Question: which of 10 crystals that contain oxygen reaches a band gap of 2.82 eV, within 0.10 eV? I answer it one calculation at a time, with PBEsol in the unnamed code.

The formation energy of every candidate is already known from earlier calculations. I list them here.

```
candidate         formation energy (eV/atom)
HfSnPb2O6 (Pmm2)                     -2.0075
InCu3O2 (R-3m)                       -0.4196
ScPb2SbO6 (Amm2)                     -1.8498
Mg2Sc6O (Fm-3m)                      -0.6853
Cd5S4O (I-4m2)                       -0.6902
Zn3CdO4 (P-4m2)                      -1.3339
WMo3O12 (P4)                         -2.0214
BaZr2PbO6 (Cm)                       -2.9476
MgMoPb2O6 (I4/m)                     -1.8633
Ta2NiO6 (P-1)                        -2.2778
```

Among crystals that contain oxygen, a higher formation energy has mostly gone with a smaller band gap in earlier results. This guides my choice.

1. Zn3CdO4 comes first. It gives 0.19 eV.
2. Too low a result was obtained, and the next candidate, BaZr2PbO6, was picked for its lower formation energy of -2.9476 eV/atom. Its result is 3.43 eV.
3. The result is above the target, so the next pick has a higher formation energy. That is Ta2NiO6, with -2.2778 eV/atom, and it gives 0.91 eV.

I made three runs in total and found nothing. Judging by those results and the search rule, the wanted formation energy lies between -2.9476 eV/atom and -2.2778 eV/atom. I have no untried candidate there. The closest I got was 3.43 eV, for BaZr2PbO6.